At which biaxial strain in the (001) plane does the band gap of Y3Ge6N11 (P4bm) reach 2.696 eV, within 0.006 eV? Calculations with PBEsol in GPAW are used to answer this. Calculations are available at 0, +0.5, +1 and +1.5 % and at no other settings.

We begin at 0 %, where the calculation yields 2.737 eV.

Too high a value from the first run, made at the end of the available range, leaves only one direction open. The next run therefore uses +1 % and gives 2.659 eV.

Fitting a straight line to the last two runs gives an estimate of about +0.53 % for the target. With +0.5 % as the nearest available setting, the result is 2.700 eV.

Since this falls within the tolerance, the search is complete.